### Volume per atom of Zn2NiO3 (P-3m1) against biaxial strain in the (0001) plane, aiming for a target value

For Zn2NiO3 (P-3m1), at which biaxial strain in the (0001) plane does the volume per atom come to 9.59 Å³ within 0.02 Å³? This is settled by PBE calculations in the unnamed code. Only -3, -2, -1 and 0 % are on offer as run settings.

At 0 % the calculation returns 9.88 Å³. Because stretching a crystal usually gives it more volume, and the current value is too high, -2 % is the setting to try next. It gives 9.66 Å³. Drawing a straight line through the last two points puts the target near -2.6 %. We run the nearest available setting, -3 %, and get 9.55 Å³. Search ends without a match. The target of 9.59 Å³ falls between the results for -3 % and -2 %, adjacent settings, and both miss by more than the tolerance. Best available: -3 %, giving 9.55 Å³. Linear interpolation puts the target at roughly -2.6 %.

All runs so far, in the order they were made:

```
strain (%)  volume per atom (Å³)
0                           9.88
-2                          9.66
-3                          9.55
```